**Adjusting pressure to reach a chosen band gap in Zn2CdHgS4 (P3m1)**

The band gap of Zn2CdHgS4 (P3m1) should come to 0.81 eV (tolerance 0.01 eV). The pressure is varied, and each setting is calculated with PBE in GPAW 26.7.0 with local orbitals. We can set up runs at 0, 2, 4, 6 and 8 GPa and at no other setting.

Beginning with 2 GPa, the value comes out at 0.72 eV.

The value is below the target. To learn the direction, 6 GPa is tried next and gives 0.81 eV.

Close enough to 0.81 eV. Stopped after two runs.